The target is a density of 7.01 g/cm³ for SrScCu10 (P6/mmm), with an accepted deviation of 0.05 g/cm³. The required pressure is found from a series of PBE calculations in SIESTA 5.4.2. Runs are possible at the following settings only: 0, 4, 8 and 16 GPa.

The initial setting is 4 GPa, for which the calculation gives 7.29 g/cm³.

Because pressure raises the density and the current value is too high, 0 GPa is chosen for the next run. It yields 7.03 g/cm³. This is within the tolerance around the target of 7.01 g/cm³, and the search is ended after two runs.